Which biaxial strain in the (001) plane gives SrCaTi2O6 (I-42m) a density of 4.81 g/cm³, within 0.01 g/cm³? Calculations with r2SCAN, carried out in the unnamed plane-wave code, settle this. No settings other than -3.6, -2.4, -1.2 and 0 % can be run.

The first setting tried is 0 %. It gives 4.59 g/cm³.

The value so far is too low. It is known that stretching a crystal usually lowers its density. The next run therefore uses -2.4 %, which gives 4.74 g/cm³.

A linear estimate based on the two most recent runs gives about -3.5 %. The nearest setting available is -3.6 %, and the result there is 4.81 g/cm³.

This meets the target of 4.81 g/cm³ within the tolerance. Three runs were needed in total.